**Tuning the pressure of NbP (zinc blende) by volume per atom**

Search for the volume per atom that brings the pressure of NbP (zinc blende) to -0.4 GPa, within 0.3 GPa. The values are calculated with PBEsol in the unnamed code. The set of possible settings is fixed. It consists of 19.669, 20.258, 20.68, 21.145, 21.267 and 21.524 Å³.

Start at 19.669 Å³. Result: 9.6 GPa.

Because a smaller volume means a higher pressure and the current value is too high, the next setting to try is 21.145 Å³. This yields -0.2 GPa. This lies within the tolerance. The search ends.